Which of 14 crystals that contain lanthanum has a band gap of 4.111 eV (tolerance 0.200 eV)? Candidates are evaluated sequentially with PBE in FLEUR. All structures had been relaxed with r2SCAN prior to these calculations. Known values of mean atomic mass for all candidates are as follows.

| candidate | mean atomic mass (u) |
|---|---|
| LaLuMgO4 (I4mm) | 57.5 |
| La2SnS2N2 (P-6m2) | 69.8 |
| La2InAu2Ge (P3m1) | 143.2 |
| LaLuO3 (R-3c) | 72.4 |
| La4Hf3TiO14 (R-3m) | 62.0 |
| La2MgTlAg4 (P4/mmm) | 117.2 |
| NaLaO2 (R-3m) | 48.5 |
| NaLaZr2O6 (Fm-3m) | 44.0 |
| LaYO3 (P3m1) | 55.2 |
| LaPtSi (I4_1md) | 120.7 |
| LaZn2 (Imma) | 89.9 |
| LaCu2Si2 (I4/mmm) | 64.4 |
| LaLuO3 (P2_1/m) | 72.4 |
| LaCuO2 (R-3m) | 58.6 |

Candidates are ordered using a trend found earlier for crystals that contain lanthanum, in which a higher mean atomic mass mostly goes with a smaller band gap. The first calculation, for LaPtSi, yields 0.000 eV. The result is too low. Next is a crystal with a lower mean atomic mass: LaYO3, with 55.2 u. It gives 4.038 eV. This crystal meets the criterion. The search ends after two runs.